Question: which of 8 crystals that contain indium has a Young's modulus of 42 GPa, within 10 GPa? We calculate the Young's modulus with r2SCAN in the unnamed plane-wave code, one candidate at a time.

For every candidate, the formation energy is available from earlier calculations. They are listed below.

| candidate | formation energy (eV/atom) |
|---|---|
| InAs (wurtzite) | -0.39 |
| In2CdSe4 (I-4) | -0.74 |
| AlInCu2O4 (P-3m1) | -1.70 |
| YSc2In2N5 (Imm2) | -1.19 |
| In2Ag2SeS3 (C2) | -0.58 |
| In4SbAsP2 (Amm2) | -0.31 |
| Sc2AlInN4 (Pmmm) | -1.32 |
| InCu7O4 (C2/m) | -0.49 |

For crystals that contain indium, earlier results point one way: a higher formation energy mostly comes with a lower Young's modulus. The choice of candidate follows this.

InCu7O4 first. Its Young's modulus is 22 GPa.

Too low, so we go to a lower formation energy: In2Ag2SeS3 (-0.58 eV/atom), which gives 40 GPa.

That fits, so the search stops with this crystal after two runs.